Matching a target refractive index within crystals that contain lanthanum

We search 9 crystals that contain lanthanum for a refractive index of 2.06 within 0.02, computing one candidate at a time with PBEsol in VASP.

We start from known values. The next table gives the band gap of each candidate from earlier work.

<table>
<tr><th>candidate</th><th>structure</th><th>band gap (eV)</th></tr>
<tr><td>NaLaTi2O6</td><td>I-42m</td><td>2.1</td></tr>
<tr><td>LaYO3</td><td>R-3c</td><td>4.3</td></tr>
<tr><td>LaScO3</td><td>P2_1/m</td><td>3.8</td></tr>
<tr><td>LaScO3</td><td>P-6m2</td><td>1.5</td></tr>
<tr><td>LaPO4</td><td>I4_1/amd</td><td>5.0</td></tr>
<tr><td>LaCl3</td><td>P6_3/m</td><td>4.0</td></tr>
<tr><td>LaLuAl2O6</td><td>I-42m</td><td>3.8</td></tr>
<tr><td>SrLaTiAlO6</td><td>F-43m</td><td>2.9</td></tr>
<tr><td>CaLa2S4</td><td>I-42d</td><td>1.9</td></tr>
</table>

Earlier results for crystals that contain lanthanum show that a larger band gap mostly goes with a lower refractive index. We use this to choose the next candidate. The search begins with NaLaTi2O6. The calculation yields a refractive index of 2.57. The result lies above the target. You move to a larger band gap and pick LaCl3 (4.0 eV), which yields 1.98. The value is too low. Next is LaScO3 (P2_1/m), whose band gap of 3.8 eV is smaller, and the result is 2.06. LaScO3 (P2_1/m) meets the target with 2.06, after three runs.